A search was made for the biaxial strain in the (001) plane at which the density of Al4SbAs2P (Pm) equals 3.65 g/cm³ to within 0.01 g/cm³, using PET-OMat-S as implemented in UPET 0.3.1. Only the settings -3, -2, -1 and 0 % can be examined, as the runs are restricted to these values.

Starting at 0 %, the calculation gives 3.49 g/cm³.
It is known that stretching a crystal usually lowers its density. As the result so far was too low, the search continued with -1 %, yielding 3.54 g/cm³.
From the last two runs, a linear estimate puts the target at roughly -3.2 %. The closest setting that can be used is -3 %, where the value is 3.65 g/cm³.
That result falls within the tolerance, which brought the search to an end.